Searching crystals of two elements for a given effective electron mass

There are 10 crystals of two elements to choose from. We look for one with an effective electron mass of 0.303 mₑ, within 0.020 mₑ, calculating one candidate at a time with PW91 in FLEUR MaX-R8.1. Before these calculations, the structures were relaxed with PBE.

Previous calculations supply the minimum direct gap for all candidates. They are listed below.

| candidate | minimum direct gap (eV) |
|---|---|
| GaN (rock salt) | 2.4 |
| SnC (wurtzite) | 0.8 |
| Li3Bi (P6_3/mmc) | 0.9 |
| CdF2 (rutile) | 2.9 |
| CaF2 (fluorite) | 7.4 |
| ZnTe (wurtzite) | 1.1 |
| MgF2 (rutile) | 6.9 |
| MgTe (wurtzite) | 2.4 |
| AlH3 (R-3c) | 2.3 |
| MgH2 (rutile) | 4.6 |

Among crystals of two elements, a larger minimum direct gap has mostly gone with a larger effective electron mass in earlier results. The search uses this to choose among the candidates.

The first candidate is MgH2. Its effective electron mass comes out as 0.481 mₑ.

The result exceeds the target. We therefore turn to AlH3, whose minimum direct gap of 2.3 eV is smaller. Its value is 0.306 mₑ.

This lies within the tolerance. This crystal is the one that was sought.